For Si (P6_3/mmc), the question is what biaxial strain in the (11-20) plane gives a minimum direct gap of 1.20 eV, within 0.01 eV. Runs at different settings were calculated in Quantum ESPRESSO with rSCAN. Before these calculations, the crystal structures were relaxed with PBEsol, which is another method. It should be kept in mind that runs are possible only at 0, +1, +2 and +3 %.

Starting at 0 %, the calculated value is 1.44 eV. Since the first result was too high and it came from the setting at the very end of the range, the search had to move in the only direction left. This led to +1 %, which gave 1.38 eV.

The change went the right way without reaching the target. Going further, to +2 %, gives 1.30 eV. Drawing a straight line through the last two results puts the target at about +3.3 %. The closest available setting is +3 %, and there the value is 1.20 eV. This is within the tolerance of the target, so the search ends here.